The aim is to find the pressure at which NaIO4 (I4_1/a) has a mean nearest-neighbour distance of 1.8799 Å, to within 0.0030 Å. Each trial setting is calculated with PBE using VASP. Runs are available at 0, 3, 6 and 12 GPa and at no other settings.

A first calculation at 0 GPa returns 1.9317 Å. The value obtained so far is too high. Since pressure usually brings the atoms closer together, the next run uses 6 GPa, which gives 1.8985 Å. Drawing a straight line through the last two points puts the target near 9.4 GPa. We run the closest available setting, 12 GPa, and obtain 1.8795 Å. With this result inside the tolerance, we stop after three runs.